Among 13 crystals of space group P3m1, one is sought whose density equals 6.3 g/cm³ within 0.1 g/cm³. The candidates are calculated one after the other with r2SCAN in the unnamed code.

The following table gives the mean atomic mass of all candidates, as known beforehand.

\begin{tabular}{lr}
\hline
candidate & mean atomic mass (u) \\
\hline
BC5 & 11.81 \\
PtTeSe & 133.88 \\
Ga3AsN2 & 52.02 \\
Ga2BAs3 & 62.50 \\
Ga4AsP3 & 55.84 \\
BeSnSb2 & 92.81 \\
GaAl3N4 & 25.84 \\
BiTeBr & 138.83 \\
YAl3N4 & 28.23 \\
SiGe5 & 65.21 \\
In3BiSb2 & 132.83 \\
Al2GaP3 & 36.10 \\
SiC5 & 14.69 \\
\hline
\end{tabular}

The choice is guided by earlier results for crystals of space group P3m1: where the mean atomic mass is higher, the density is mostly higher as well. Starting with Al2GaP3, the calculated density is 2.9 g/cm³. The value is too low. Taking In3BiSb2 next, whose mean atomic mass is 132.83 u and thus higher, gives 6.1 g/cm³. To raise the result, the search moves to a higher mean atomic mass: BiTeBr, with 138.83 u, gives 6.3 g/cm³. The search is thus complete: this crystal meets the requirement within the tolerance.